We search 13 crystals of four elements for a minimum direct gap of 0.98 eV, with a tolerance of 0.10 eV. Candidates are calculated one by one using PBEsol in the unnamed code.

The table below lists the formation energy of each candidate from earlier calculations.

```
candidate    structure  formation energy (eV/atom)
ZrHfTi2Se8          Pm                     −1.1381
ZnHgPb2S4           Cm                     −0.4302
Ba2TaAsO6        Fm-3m                     −2.5657
LuScAl2O6        I-42m                     −3.2329
K3NaTe2O8        P-3m1                     −1.3999
ZrSiN2O             Cc                     −1.8541
AlGa2Sb2As        Imm2                     −0.1892
KCaLuH6          P-6m2                     −0.4096
SrTaNO2           Pmm2                     −2.4368
Zr2Hf2GeO10       R-3m                     −2.9889
Ti2Pt2SiGe       P-4m2                     −0.9428
SrTi2SnO6         Amm2                     −2.7943
Sc2TaVO8           I-4                     −3.0654
```

Earlier results for crystals of four elements suggest a rule. Those with a higher formation energy mostly show a smaller minimum direct gap, and this steers the choice.

We start with ZrHfTi2Se8 and obtain a minimum direct gap of 0.16 eV. Since the value is below the target, the next choice is SrTaNO2, whose formation energy is lower at −2.4368 eV/atom. The result is 0.97 eV. This crystal is the one that was looked for, and the search ends.